The search covers 12 crystals that contain chlorine. Target: a band gap of 6.8 eV, within 0.2 eV. Each run is one PBE0@PBE calculation in GPAW 26.7.0 for one candidate. Geometry: relaxed with r2SCAN before the calculations shown here.

Known in advance: the mean atomic mass of each candidate. Here it is:

| candidate | structure | mean atomic mass (u) |
|---|---|---|
| BaMgCl2F2 | Cm | 45.1 |
| K2SnI4BrCl | I4mm | 91.1 |
| Na2Hf3Cl8 | R3m | 66.5 |
| Rb2InAgCl6 | Fm-3m | 60.6 |
| CsCl | rock salt | 84.2 |
| Rb2SnCl6 | Fm-3m | 55.8 |
| SnPbBiSbCl2O4 | Cm | 79.2 |
| CaCl2 | Pnnm | 37.0 |
| CsMgCl3 | R-3m | 52.7 |
| NaAgCl2 | P4/mmm | 50.4 |
| CaBrCl | P2_12_12 | 51.8 |
| SnPbSb2Cl2O4 | Amm2 | 70.4 |

Earlier results for crystals that contain chlorine show that a higher mean atomic mass mostly goes with a smaller band gap. This guides the choice.

The search begins with Rb2InAgCl6, which gives 3.1 eV. Since the result is too low, we choose a crystal with a lower mean atomic mass. This is CaCl2, at 37.0 u. Its result is 7.9 eV. A straight line through the last two results puts the target at a mean atomic mass of about 42.4 u. Of the remaining candidates, BaMgCl2F2 comes nearest (45.1 u). It gives 7.3 eV. From a straight line through the two most recent points, a mean atomic mass of about 51.8 u is expected to meet the target. Among those left, CaBrCl (51.8 u) is nearest, and its result is 7.0 eV. So the search ends with this crystal, close enough to 6.8 eV.